Search over the strain along [1-100] under uniaxial stress for a target uniaxial stress of ZnS (wurtzite)

I wanted to know at which strain along [1-100] under uniaxial stress the uniaxial stress of ZnS (wurtzite) would come to -1.300 GPa, within 0.300 GPa. This was worked out with PBE calculations in VASP. Calculations could be done only for the settings -3, -1.5, +1.5 and +3 %, and no values between or beyond these were available.

At -3 %, the first calculation gave -2.642 GPa. At this point the value was too low. From physics, more stretching needs more tensile stress. Following this, -1.5 % was run next and gave -1.318 GPa. Since this lay within the tolerance, no further runs were needed, and two runs had been made in total.